## Finding the share of I replaced by Cl at which Cs2SnI6 (Fm-3m) reaches the wanted band gap

The task was to find, by calculation with B3LYP in VASP 6.6.1, the share of I replaced by Cl at which Cs2SnI6 (Fm-3m) has a band gap of 4.15 eV within 0.10 eV. I should mention that the geometries were relaxed with PBE before these calculations were done. Keep in mind that we can run it at 0, 33.3, 50, 83.3 and 100 %, and at no other setting.

Starting at 0 %, the result was 1.35 eV. Next comes 50 %, with a result of 1.99 eV. The reason for this choice is that the first run, at an end of the available settings, gave a value that was too low, which leaves only one side open. The direction was right, but the step was too small. The next run, at 83.3 %, gave 2.95 eV. That step went the right way but not far enough, so the next run was at 100 %, further on. It gave 4.19 eV. That meets the target within the tolerance, so there was no need to go further. In all, the search used four runs.